The aim is to locate the biaxial strain in the (111) plane for which the band gap of Cs2AgBiCl6 (Fm-3m) comes to 3.207 eV within 0.010 eV, using GLLB-SC in GPAW 26.7.0. Before these calculations, all structures had been relaxed with r2SCAN. The choice is restricted to -3.6, -2.4, -1.2 and 0 %, since those are the only settings at which runs can be made.

The search begins at -2.4 %, which gives 3.187 eV. This falls short of the target, but one point alone does not tell the direction, so the next run is at -1.2 %. It gives 3.235 eV. The target of 3.207 eV lies between the results for -2.4 % and -1.2 %, which are neighbouring settings, but neither result is within the tolerance. The closest is -2.4 % at 3.187 eV, and a straight line between the two results would reach the target at about -1.9 %.